### Mean nearest-neighbour distance of Cu3Au4PdSn4 (C2/m) as a function of pressure

Target: a mean nearest-neighbour distance of 2.6814 Å for Cu3Au4PdSn4 (C2/m), within 0.0020 Å. Setting varied: pressure. Method: r2SCAN in the unnamed plane-wave code. For this question, the choice is limited to 0, 1.5, 3 and 6 GPa, since those are the only settings at which runs are possible.

We start at 6 GPa. This gives 2.6673 Å.

The current value is too low, and pressure usually brings the atoms closer together. This points to 1.5 GPa as the next setting. The run gives 2.6908 Å.

Drawing a straight line through the last two results, the target falls at about 3.3 GPa. The nearest setting we can use is 3 GPa. It gives 2.6828 Å.

This is acceptably close to the target of 2.6814 Å, so the search is complete.